This search looks for the thickness of a film with (110) faces that gives InSb (zinc blende) a minimum direct gap of 1.9 eV ± 0.1 eV. The runs are made with HSEsol in VASP. The structures were relaxed with PBE before these calculations. Results can be obtained at 4.7, 9.4, 14.1 and 18.8 Å only.

The first run is at 9.4 Å and gives 1.2 eV. This is too low. One run does not show which way to go, so a second run follows at 14.1 Å. It gives 0.9 eV.

The last step went the wrong way. The next run is on the other side, at 4.7 Å. It gives 1.9 eV. This matches the target of 1.9 eV within the tolerance. The search stops here.